### Which of the crystals of space group P6_3/mmc that contain boron reaches a target density

This brief searches 15 crystals of space group P6_3/mmc that contain boron for one whose density is 15.37 g/cm³, to within 0.40 g/cm³. Each candidate is calculated in turn with r2SCAN, using VASP. The candidates and their known values of the mean atomic mass are given below.

```
candidate  mean atomic mass (u)
RuB2                         41
Rh5B4                        62
NaBC                         15
LiB                           9
Zr2InB                       77
Ti2GaB                       44
AgB                          59
TaB2                         68
Nb2BAs                       68
VB2                          24
NaB                          17
Cr2AlB                       35
PtB                         103
MgB                          18
ScBC                         23
```

For crystals of space group P6_3/mmc that contain boron, earlier results suggest that the mean atomic mass and the density tend to rise together. Candidates with a higher mean atomic mass are therefore expected to have a higher density.

The first candidate is Ti2GaB, and its density comes out as 4.97 g/cm³. Too low. A higher mean atomic mass should help, so PtB (103 u) comes next and yields 15.17 g/cm³. That matches the target of 15.37 g/cm³, so this is the crystal that was sought.